## Screening crystals of four elements for one particular effective hole mass

Among 10 crystals of four elements, we look for an effective hole mass of 2.625 mₑ, within 0.080 mₑ. Calculations with N12 in VASP handle one candidate at a time. Each candidate's band gap is already known from past calculations. The table gathers them in one place.

| candidate | structure | band gap (eV) |
|---|---|---|
| LiGa2AgSe4 | I-4 | 1.35 |
| Mg2InAgSe4 | I-42m | 1.28 |
| LiCu2SbS4 | I-42m | 0.54 |
| AlCd2AuSe4 | I-42m | 0.31 |
| LiAlCd2Se4 | I-42m | 1.72 |
| Ca3NbVO8 | Cm | 3.42 |
| ZrTiZn2O6 | R3 | 3.16 |
| AlAgSiS4 | I-4 | 3.25 |
| AlCd2AgSe4 | I-42m | 0.89 |
| HfTiZn2O6 | R3 | 3.10 |

Past calculations on crystals of four elements point to a trend. A larger band gap mostly comes with a larger effective hole mass. This guides the choice of candidates.

We start with AlCd2AuSe4. The calculation gives 0.156 mₑ. That is too low, so the next candidate should have a larger band gap. The choice is Ca3NbVO8, whose band gap is 3.42 eV. It gives 2.579 mₑ. This crystal matches 2.625 mₑ closely enough. The search is over.